For Bi4Te3S3 (Cm), we search for the biaxial strain in the (100) plane that gives a minimum direct gap of 0.487 eV within 0.006 eV, calculating each setting with PBE+D3(BJ) in Quantum ESPRESSO 7.5. Keep in mind that calculations are available only at 0, +0.8, +1.6 and +2.4 %, so the answer has to be one of these settings.

At +1.6 %, the first calculation yields 0.410 eV.

Since the result lies below the target and a single run shows no trend, we add a run at +0.8 %. It gives 0.447 eV.

The linear estimate through the last two runs is about −0.06 %. At 0 %, the nearest setting available, the result is 0.486 eV.

That is within the tolerance, which ends the search after three runs.